The aim is to find the thickness of a film with (001) faces at which the density of states near the Fermi level of VNi2 (Immm) reaches 1.194 states/eV per atom, within 0.020 states/eV per atom. This is determined by calculations with PBEsol in SIESTA. No settings other than 7.5, 11.3, 15 and 18.8 Å are accessible in the calculations.

The search was started at 15 Å, where a value of 1.080 states/eV per atom was obtained.

As the result lies below the target and the trend is not yet known, a second point was calculated at 18.8 Å, with the result 1.030 states/eV per atom.

The change went the wrong way, so 11.3 Å was calculated next, on the other side, giving 1.194 states/eV per atom.

The required value of 1.194 states/eV per atom is reproduced within the tolerance. No further settings were tried.